Searching crystals of space group Cmmm for a wanted effective electron mass

The task is to find, among 9 crystals of space group Cmmm, one with an effective electron mass of 0.202 mₑ within 0.010 mₑ. Each candidate is calculated in turn with r2SCAN+rVV10 in the unnamed plane-wave code. Given data: the band gap of every candidate, taken from earlier calculations.

```
candidate	band gap (eV)
SiSn2PbO8	0.9
Si3GeO8	5.0
RbKAl2H8	3.0
TaSbO5	1.2
SiGeSn2O8	2.4
RbKAl2F8	8.2
SiCO4	2.8
LiBiBr2Cl2	3.0
RbKAl2Cl8	4.4
```

Earlier results for crystals of space group Cmmm show that those with a larger band gap mostly have a larger effective electron mass. This guides the choice of the next candidate.

Starting with RbKAl2H8, the result is 0.413 mₑ. Since the value is too high, the search moves to a smaller band gap. The choice is TaSbO5 (1.2 eV), which gives 0.389 mₑ. The result lies above the target, so SiSn2PbO8, whose band gap is smaller at 0.9 eV, is tried. It gives 0.204 mₑ. That matches the target of 0.202 mₑ, and the search stops after three runs.